Among 8 crystals that contain platinum, a crystal with a density of 11.156 g/cm³, within 0.300 g/cm³, was sought. Candidates were calculated one after another with optPBE-vdW in VASP.

The table below gives the mean atomic mass of every candidate, which was known beforehand.

```
candidate	structure	mean atomic mass (u)
TiPtSiGe	Pmn2_1	86
Cu2Pt	I4/mmm	107
Ni3Pt	Cu3Au type	93
Pt3Sn	P6_3/mmc	176
Au3Pt	P-6m2	196
Cu3Ag3Pt	Cmcm	101
Zn3Pt	P-6m2	98
Pt6SiGe2	P-62m	149
```

The choice was guided by earlier results for crystals that contain platinum, in which a higher mean atomic mass mostly went with a higher density.

1. The search began with Pt6SiGe2, which gave 15.776 g/cm³.
2. Since the result was too high, the next candidate was chosen with a lower mean atomic mass. This was Zn3Pt (98 u), which gave 10.550 g/cm³.
3. Since the result was too low, the next candidate was chosen with a higher mean atomic mass. This was Cu2Pt (107 u), which gave 13.292 g/cm³.
4. From the last two results, a straight line suggested a mean atomic mass of about 100 u. Among those left, Cu3Ag3Pt was nearest at 101 u, and its result was 11.067 g/cm³.

This was the crystal that had been sought, and the search ended there.